Aim: among 15 crystals of space group P4_2/mnm, find one with a minimum direct gap of 3.859 eV, within 0.300 eV. Candidates are calculated one by one with PBEsol in VASP 6.6.1. Each candidate has a known volume per atom from earlier calculations. They are as follows.

| candidate | volume per atom (Å³) |
|---|---|
| BeO | 7.158 |
| CoF2 | 11.319 |
| Be3B2O6 | 6.909 |
| MgSe | 27.282 |
| Ge | 25.917 |
| SiO2 | 7.867 |
| MgTe | 34.871 |
| MgSb2O6 | 11.326 |
| AlN | 10.891 |
| MgP2O6 | 8.066 |
| MgTa2O6 | 11.403 |
| AlAs | 24.044 |
| Li2PtF6 | 10.945 |
| HfO2 | 12.336 |
| K2Zn6O7 | 12.981 |

Among crystals of space group P4_2/mnm, a larger volume per atom has mostly gone with a smaller minimum direct gap in earlier results. The search uses this as a guide, within crystals of space group P4_2/mnm.

Starting with MgTe, the result is 2.343 eV.

That is too low, so next comes a crystal with a smaller volume per atom: MgSe, at 27.282 Å³. It gives 2.506 eV.

Too low. The next candidate should have a smaller volume per atom, so Ge (25.917 Å³) is tried. It gives 0.857 eV.

The result for Ge moved away from the target, against the rule of thumb. So volume per atom is not all that counts. The search continues. Since the value is too low, K2Zn6O7 is chosen for its smaller volume per atom of 12.981 Å³. Its result is 0.796 eV.

K2Zn6O7 does not follow the guide: its result is further off. Volume per atom alone does not decide the matter, and the search continues. Since the value is too low, Be3B2O6 is chosen for its smaller volume per atom of 6.909 Å³. Its result is 7.837 eV.

Joining the last two points with a straight line gives a volume per atom near 10.340 Å³. AlN, with 10.891 Å³, is nearest among the rest and gives 3.775 eV.

This is the crystal in question, and the search ends.